# Which of the crystals that contain nitrogen meets the density requirement

We search 13 crystals that contain nitrogen for a density of 8.62 g/cm³ within 0.20 g/cm³, running HSE06 in VASP 6.6.1 on one candidate after another. The mean atomic mass is known beforehand for each candidate:

| candidate | structure | mean atomic mass (u) |
|---|---|---|
| LaN | rock salt | 76 |
| Al3Ga5P4N4 | P1 | 38 |
| Sc3GaN4 | P-43m | 33 |
| Ga2PN | Cm | 46 |
| Li4NF | R-3m | 10 |
| YMgNO | P4/mmm | 36 |
| Sc2GaInN4 | P2/m | 41 |
| LuYN2 | P-3m1 | 73 |
| ScBN2 | P3m1 | 21 |
| AlB2N3 | P-4m2 | 15 |
| LiN3 | R-3m | 12 |
| SrNbNO2 | P4mm | 45 |
| Li6NCl3 | P-3m1 | 16 |

The choice draws on earlier results for crystals that contain nitrogen: where the mean atomic mass is higher, the density is mostly higher as well.

First, LiN3 yields 1.82 g/cm³.

That is too low, so the next candidate has a higher mean atomic mass: LuYN2, at 73 u. It gives 8.63 g/cm³.

This crystal meets the target of 8.62 g/cm³, so the search ends after two runs.